## Looking for the strain along [100] under uniaxial stress that gives Si7Ge3 (Cm) the wanted volume per atom

Task: tune the strain along [100] under uniaxial stress until Si7Ge3 (Cm) has a volume per atom of 20.92 Å³, within 0.02 Å³. All runs are Tersoff in LAMMPS 22 Jul 2025. The available settings are limited to -1.2, 0, +1.2 and +2.4 %, and the answer must be sought among these.

Starting point 0 %, result 20.77 Å³.

With the value too low and knowing that stretching a crystal usually gives it more volume, we step over to +1.2 %. That run gives 20.91 Å³.

That matches 20.92 Å³ within the tolerance. Search finished.